Finding the biaxial strain in the (010) plane that gives Li4TeO5 (P-1) the wanted minimum direct gap

We need the biaxial strain in the (010) plane that brings the minimum direct gap of Li4TeO5 (P-1) to 3.07 eV, within 0.01 eV. Runs are made with PBEsol in ABINIT. Runs are possible at -4.5, -3, -1.5 and 0 % only.

The first run is at 0 %. It gives 3.02 eV. The first run used a setting at the end of the range. Its result was too low. Only settings on one side remain. The next run uses -3 %. It gives 3.11 eV.

A linear estimate puts the target near -1.7 %. The run at -1.5 %, the nearest available, gives 3.07 eV. That meets the target of 3.07 eV within the tolerance. No further runs are needed.

The runs above are summarized in the table below, oldest first.

```
strain (%),minimum direct gap (eV)
0,3.02
-3,3.11
-1.5,3.07
```